Searching crystals of space group I-4m2 that contain nitrogen for a chosen density of states near the Fermi level

We have 8 crystals of space group I-4m2 that contain nitrogen. We want one whose density of states near the Fermi level is 0.51 states/eV per atom, give or take 0.01 states/eV per atom. Candidates are calculated one by one with r2SCAN in VASP. The calculations used structures already relaxed with a different method, PBE.

For each candidate we already have the mean atomic mass:

| candidate | mean atomic mass (u) |
|---|---|
| NbMnN | 54.0 |
| Al2InSb2N | 71.1 |
| TiMnN | 38.9 |
| AlGa2Bi2N | 99.7 |
| AlGa2Sb2N | 70.7 |
| MgCuNCl | 34.3 |
| In5Sb3N2 | 96.7 |
| TiMoN | 52.6 |

Earlier results for crystals of space group I-4m2 that contain nitrogen show a pattern. Those with a higher mean atomic mass mostly have a lower density of states near the Fermi level. This guides our choice.

First up is NbMnN, with a result of 0.42 states/eV per atom. The result is below the target. We move to MgCuNCl, with a lower mean atomic mass of 34.3 u. Its result is 0.64 states/eV per atom. A straight line through the last two results puts the target at a mean atomic mass of about 45.9 u. Of the candidates left, TiMoN comes nearest, at 52.6 u, and it gave 0.51 states/eV per atom. So this crystal is the one sought. We stop here.